Which of the gallium-doped crystals has the wanted substitution energy?

Out of 10 gallium-doped crystals, which one has a substitution energy of 2.73 eV (within 0.10 eV)? To find out, we calculated the substitution energy for the candidates one after the other, using SevenNet-0+D3(BJ) in SevenNet 0.13.0.

The table below lists the change in volume per atom of each candidate, taken from earlier calculations.

```
candidate,crystal structure,defect,change in volume (%)
ZrSnSe4,P-3m1,"Ga-doped, cell of 24 atoms",-0.811
SiC,I-4m2,"Ga-doped, −1.2% biaxial strain in the (001) plane, cell of 32 atoms",1.029
Sn3N4,P31c,"Ga-doped, cell of 28 atoms",-1.374
Na7Al3O8,P-1,"Ga-doped, cell of 36 atoms",0.859
TiSn2Se3S3,P3m1,"Ga-doped, cell of 36 atoms",-0.617
LaSc2AlO6,R3,"Ga-doped, cell of 40 atoms",0.777
HfSn3SeS7,R3m,"Ga-doped, cell of 48 atoms",-0.792
NaYC2O6,C2,"Ga-doped, cell of 30 atoms",5.633
Sn2SeS3,P3m1,"Ga-doped, +1% biaxial strain in the (0001) plane, cell of 24 atoms",-0.850
HfSiC2,P3m1,"Ga-doped, cell of 32 atoms",1.399
```

Our choice was guided by earlier results for gallium-doped crystals, where those with a larger change in volume per atom mostly also have a higher substitution energy.

1. For Ga-doped Na7Al3O8, our first candidate, we get a substitution energy of 2.84 eV.
2. Since this is too high, the next candidate should have a smaller change in volume per atom. We chose Ga-doped TiSn2Se3S3 (-0.617 %) and got -0.04 eV.
3. A straight line through the last two results puts the target at a change in volume per atom of about 0.803 %. Of the candidates left, Ga-doped LaSc2AlO6 comes nearest (0.777 %), and it gives 2.76 eV.

Since this is within the tolerance of the target, we can stop here.